Search over biaxial strain in the (100) plane for a target volume per atom in CaZrPd4P4 (C2/m)

This section determines the biaxial strain in the (100) plane required for CaZrPd4P4 (C2/m) to reach a volume per atom of 16.17 Å³ within 0.01 Å³. All runs were performed in VASP 6.6.1 at the PBE level. Runs can be carried out at -1, -0.5, 0, +0.5 and +1 % and at no other settings.

The search was started at 0 %, where a value of 16.30 Å³ was obtained. Because stretching a crystal usually gives it more volume, a result that is too high indicates on which side the next setting lies. -1 % was therefore run, giving 16.17 Å³. With this result inside the tolerance, the search was concluded after two runs.